Which of 13 crystals of space group Pmmm that contain carbon has a maximum atomic spin moment of 1.20 μB, within 0.06 μB, is determined with PBEsol in VASP, the maximum atomic spin moment being calculated for one candidate at a time.

Earlier calculations give the following values of the volume per atom for the candidates.

\begin{tabular}{lr}
\hline
candidate & volume per atom (Å³) \\
\hline
ErTiC4 & 9.237 \\
NbCr5C6 & 8.773 \\
Zn4Fe4CO & 12.107 \\
TaNbCr4C6 & 9.325 \\
Fe4Co4CO & 10.247 \\
ErHfC4 & 10.039 \\
Mn4Fe4CO & 10.738 \\
ErZrC4 & 10.207 \\
SrMnCO2 & 11.313 \\
Cd4Fe4CO & 15.355 \\
Ta2NbCr3C6 & 9.990 \\
ErScC4 & 9.680 \\
TiCrCN & 9.098 \\
\hline
\end{tabular}

It is known from earlier results for crystals of space group Pmmm that contain carbon that the maximum atomic spin moment is mostly larger when the volume per atom is larger. The search is directed accordingly.

SrMnCO2 is calculated first and yields 1.85 μB.

This is too high, so a crystal with a smaller volume per atom is taken next: ErTiC4, with 9.237 Å³. It gives 2.35 μB.

Against the rule of thumb, the result for ErTiC4 lies further from the target, so other factors besides the volume per atom must play a role. The search continues. Since the target has been exceeded, NbCr5C6 is chosen for its smaller volume per atom of 8.773 Å³, and it gives 1.17 μB.

The target value of 1.20 μB is reached with this crystal, after three runs in total.